The volume per atom of Ga3AlN4 (Pm) depends on the biaxial strain in the (001) plane. We look for the biaxial strain in the (001) plane that gives 11.145 Å³, within 0.020 Å³. For this we run PBEsol calculations in VASP 6.6.1. Settings in between cannot be run. The allowed settings are -2.25, -1.5, -0.75 and 0 %.

At -1.5 %, the first run gives 10.911 Å³. The result so far is too low. We know that stretching a crystal usually gives it more volume. So the next run uses -0.75 %. It gives 11.023 Å³. A straight line through the last two runs reaches the target at about +0.07 %. The nearest available setting is 0 %. It gives 11.136 Å³. The value lies within the tolerance. We stop after three runs.